# Crystals of space group Cm: crystal with a given Debye temperature

Target: a Debye temperature of 223.7 K within 10.0 K. Candidates: 9 crystals of space group Cm. Calculations: MACE-MPA-0+D3(BJ), MACE, one at a time.

Earlier calculations give the following values of volume per atom for the candidates.

```
candidate,volume per atom (Å³)
Y7AlN8,16.10
Al6GaP7,20.16
HfTi2Pb3O9,13.30
Hg7Te5SeS,33.11
Na4TiZn2SnSe6S2,24.14
AlGa3In2Sb3As3,27.44
LuAl2GaO6,11.20
Ga2InSb2As,28.60
YAl2InO6,12.50
```

Earlier results for crystals of space group Cm show that those with a larger volume per atom mostly have a lower Debye temperature. This guides the choice among the candidates. Starting with YAl2InO6, the Debye temperature comes out as 513.8 K. Too high. Next candidate, larger in volume per atom: AlGa3In2Sb3As3 (27.44 Å³), with 240.4 K. Estimate (straight line, last two results): volume per atom of 28.35 Å³. Remaining candidate closest to it: Ga2InSb2As, 28.60 Å³. Result: 219.0 K. Ga2InSb2As meets the target with 219.0 K, after three runs.